The aim was to find the biaxial strain in the (0001) plane at which the density of TiSe2 (P6_3mc) reached 5.23 g/cm³, within 0.01 g/cm³. Calculations with r2SCAN+D3(BJ) in GPAW 26.7.0 were used to answer this. The workflow allowed runs at -3, -2, -1 and 0 % and at no other settings.

The first run, at 0 %, gave 5.15 g/cm³. The current value was too low, and stretching a crystal usually lowers its density. Accordingly, -2 % was chosen as the next setting. Its run gave 5.31 g/cm³. A straight line through the last two runs reached the target at about -1.0 %. The nearest setting available was -1 %, which gave 5.23 g/cm³. The tolerance was met at this point, and the search ended.